Searching crystals that contain strontium for a target minimum direct gap

Here, 14 crystals that contain strontium are candidates. One of them should have a minimum direct gap of 0.935 eV, within 0.200 eV. The candidates are calculated one by one with HSE06@PBE, using GPAW 26.7.0. For the structures, an earlier relaxation with PBEsol was used.

Known values of mean atomic mass are given for all candidates in the following table.

| candidate | structure | mean atomic mass (u) |
|---|---|---|
| NaSrAs | P-62m | 61.84 |
| SrZnPF | P4/nmm | 50.74 |
| SrCa2F6 | I4/mmm | 31.31 |
| BaSrZrHfO6 | R-3m | 59.07 |
| SrC2N2O2 | C2/c | 24.52 |
| Sr2ZrSnO6 | P4mm | 48.12 |
| NaSrIn3P4 | P-43m | 64.33 |
| SrLi2SiO4 | P3_121 | 24.20 |
| SrSnB2O6 | R-3 | 32.39 |
| Sr2ZrPbO6 | Fm-3m | 56.97 |
| CsSr2AsCl2 | P-6m2 | 75.66 |
| Sr2PtSeO6 | C2/m | 54.53 |
| BaSr4O5 | Immm | 56.78 |
| Sr3SbP | Pmm2 | 83.12 |

It has been found for crystals that contain strontium that, where the mean atomic mass is higher, the minimum direct gap is mostly smaller. This guides the search. For SrZnPF, taken first, a minimum direct gap of 1.661 eV is found. The value is too high. The next candidate, BaSr4O5, has a higher mean atomic mass (56.78 u). For it, 4.115 eV is obtained. The rule of thumb fails for BaSr4O5. Its result lies further from the target. The mean atomic mass alone is not enough. The search proceeds. As the result is too high, a candidate with a higher mean atomic mass is taken next. For CsSr2AsCl2 (75.66 u), the calculation gives 1.169 eV. From a straight line through the last two results, about 77.16 u is expected for the mean atomic mass. Sr3SbP is nearest among those left, with 83.12 u. It gives 0.809 eV. This is the crystal that was looked for, and the search ends.